This search asks at which thickness of a film with (110) faces BaSrO2 (P4/mmm) reaches an ionisation energy of 3.051 eV, within 0.001 eV. GPAW with PBE supplies the values. Only the settings 5.4, 8.2, 10.9 and 13.6 Å are available for a run, and the search stays within them.

The first run, at 5.4 Å, gives 2.860 eV.

The search starts at the end of the available range, but the value there is too low. As a result, every remaining candidate lies on one side, and 8.2 Å comes next. It yields 3.051 eV. This lies within the tolerance, so the search stops after two runs.